For ZrTi3O8 (C2/m), the biaxial strain in the (001) plane that gives a density of 4.587 g/cm³ within 0.010 g/cm³ is determined with rigid-ion Morse, using LAMMPS. The available settings are limited to -2, -1, 0, +1 and +2 %.

A first run is made at 0 % and gives 4.556 g/cm³. Because stretching a crystal usually lowers its density, and the value so far is too low, the search was moved to −1 %. A value of 4.604 g/cm³ was found. 4.587 g/cm³ is bracketed by the results for −1 % and 0 %, two neighbouring settings, but neither result is within the tolerance, so no setting is found. The nearest result, 4.604 g/cm³, was obtained for −1 %. Interpolation along a straight line between the two gives about −0.6 %.